This search went through 8 crystals that contain cadmium to find one with an elastic constant C11 of 71.0 GPa, within 5.0 GPa, with the elastic constant C11 obtained for each candidate in turn from SevenNet-l3i5 calculations in SevenNet. Earlier calculations had given the volume per atom for every candidate. The values were as follows.

| candidate | structure | volume per atom (Å³) |
|---|---|---|
| Cd2HgSeS2 | P3m1 | 27.735 |
| LiDy4Cd2Re | R-3m | 24.587 |
| In2CdGeO6 | P-6m2 | 13.560 |
| In2CdSnO6 | P-6m2 | 14.261 |
| Zn5Cd2SeS6 | R3m | 22.270 |
| ScInCdO4 | R3m | 14.230 |
| MgZnCd2O4 | P3m1 | 14.640 |
| Cd4Te2SeS | P3m1 | 32.138 |

We used a trend seen in earlier results for crystals that contain cadmium: a larger volume per atom mostly went with a lower elastic constant C11.

1. The first candidate was In2CdGeO6, whose elastic constant C11 came out at 189.2 GPa.
2. With the result too high, we chose Cd2HgSeS2, whose volume per atom of 27.735 Å³ was larger. Its calculation gave 73.6 GPa.

With this result close enough to 71.0 GPa, the search among the crystals was complete.